Finding the biaxial strain in its plane that gives HfTeS (single layer) a chosen mean nearest-neighbour distance

We want to find the biaxial strain in its plane at which HfTeS (single layer) has a mean nearest-neighbour distance of 2.6502 Å, give or take 0.0007 Å. To get there we run PBEsol calculations in SIESTA. The list of possible settings is short: -1, -0.5, 0, +0.5 and +1 %. Nothing outside that list can be run.

Starting at 0 %, we get 2.6433 Å. Here the physics tells us where to go: stretching a crystal usually moves its atoms apart. Our value is too low, so we step to +0.5 % and get 2.6469 Å. From the last two runs, a linear estimate says about +0.96 %. We go to +1 %, as close as we can get, and the result is 2.6506 Å. That meets the target: at +1 % the value is 2.6506 Å, close enough to 2.6502 Å. It took three runs in total.